Find the pressure for which the lattice parameter a of H5C9SClO (P-1) equals 3.4859 Å, within 0.0200 Å. The calculations use r2SCAN+D3(BJ) and run in the unnamed plane-wave code. Only the following settings can be computed: 0, 1.5, 3 and 4.5 GPa.

First, a run at 0 GPa. This gives 3.8298 Å. The value so far is too high. We know that pressure usually shortens the lattice parameters. So the next setting is 3 GPa, on the side this points to. It gives 3.5657 Å.

By a linear estimate, the target is reached at about 3.9 GPa. We take 4.5 GPa, the nearest setting. The run gives 3.4977 Å. That is within the tolerance, and no further run is needed.